This section seeks the biaxial strain in the (11-20) plane at which Al2GaIn3Sb6 (P3m1) attains a volume per atom of 31.439 Å³, to within 0.030 Å³, using PBEsol as implemented in VASP. Calculations are available only at -1.5, -1, -0.5 and 0 %, so the answer can be given only in terms of these settings.

Starting at 0 %, the first run returns 31.825 Å³. It is established that stretching a crystal usually gives it more volume. As the value found up to this point is too high, the search continued at -0.5 %, where the calculation gave 31.638 Å³.

The last two runs, joined by a straight line, suggest that the target lies at about -1.03 %. The next run therefore uses -1 %, the nearest setting available, and gives 31.433 Å³. The result is thus within the tolerance, which concludes the search after three runs.